To see where the volume per atom of Al8Sn3C3 (C2/m) comes to 16.9 Å³ within 0.1 Å³, I varied the pressure and calculated each case with PBE in SIESTA. Any run I do has to be at one of 0, 2.5, 5 and 7.5 GPa, as no other settings are possible.

I started at 0 GPa and got 18.0 Å³. The last result was too high, and since pressure lowers the volume per atom, 2.5 GPa was the sensible next setting. That run gave 17.4 Å³.

A linear estimate from the two latest runs gives about 4.6 GPa. The nearest available setting is 5 GPa, and there the result was 16.9 Å³. That falls within the tolerance, so I did not need further runs. It took three runs in all.